**Finding the biaxial strain in the (10-10) plane at which Tl3AsSe3 (R3m) reaches a target band gap**

The goal is a band gap of 0.85 eV for Tl3AsSe3 (R3m), within 0.01 eV, by adjusting the biaxial strain in the (10-10) plane. The runs below were done with PBE in the unnamed plane-wave code. The set of settings is fixed at -2, -1, 0, +1 and +2 %, and runs outside that set are not possible.

At +1 % the result is 0.94 eV.

This is too high. One run does not show which direction to move in, so the second run is at 0 %, giving 0.90 eV.

The linear estimate from the last two runs is about -1.3 %. The nearest setting I can use is -1 %, and it gives 0.87 eV.

A straight line through the last two runs reaches the target at about -1.7 %. The nearest available setting is -2 %, which gives 0.80 eV.

Between the neighbouring settings -2 % and -1 % the result passes through 0.85 eV, but neither run lands within tolerance, so no setting qualifies. The nearest is -1 %, giving 0.87 eV. A linear estimate between the two places the target near -1.3 %.